**Selecting a crystal from crystals of four elements by its volume per atom**

We search 12 crystals of four elements for a crystal with a volume per atom of 20.316 Å³, accepting deviations up to 0.500 Å³. Each candidate is calculated separately with HSE06 in VASP.

Already available for every candidate is the mean atomic mass, listed in the following table.

\begin{tabular}{lrr}
\hline
candidate & structure & mean atomic mass (u) \\
\hline
Li8SiSnO8 & Amm2 & 18.4 \\
Cu4SiGeS6 & P1 & 45.6 \\
ZnCdPbSe3 & P3m1 & 103.7 \\
SnPbTeSe & Pm & 133.1 \\
Zn2GaAgS4 & Ama2 & 54.6 \\
CdCu2GeS4 & P1 & 55.0 \\
Mg2InAgS4 & I-42m & 49.9 \\
ScInAg2S4 & I-4 & 63.0 \\
ScAg2BiS4 & P2/m & 74.7 \\
BiSb2As5Te6 & Pm & 113.8 \\
MgBe3Ge4P8 & C2 & 36.9 \\
ZnIn2SnP4 & Amm2 & 67.2 \\
\hline
\end{tabular}

Among crystals of four elements, a higher mean atomic mass has in earlier results mostly gone together with a larger volume per atom. The search uses this to decide which candidate to try. The first candidate is Cu4SiGeS6, for which the volume per atom comes out as 18.117 Å³. This is too low, so the next candidate should have a higher mean atomic mass. We choose CdCu2GeS4, whose mean atomic mass is 55.0 u, and obtain 20.128 Å³. This crystal thus meets the target within the tolerance, which concludes the search after two runs.